The effective hole mass of BiVO4 (I4_1/amd) should come to 0.767 mₑ, within 0.010 mₑ. Calculations in GPAW 26.7.0 with PBEsol show at which biaxial strain in the (001) plane this happens. A prior relaxation with r2SCAN supplies the structures used here. Runs are possible only at -2.4, -1.2, 0, +1.2 and +2.4 %.

We start at 0 % and get 0.792 mₑ. The value lies above the target, and a single point gives no direction. We therefore try +2.4 % and get 0.895 mₑ. The result moves further from the target, so we switch to the other side and run at -1.2 %. It yields 0.743 mₑ. The search ends without a match. The target of 0.767 mₑ lies between the results for -1.2 % and 0 %, two neighbouring settings, yet both miss by more than the tolerance. -1.2 % comes closest and gives 0.743 mₑ. Linear interpolation puts the target at about -0.6 %.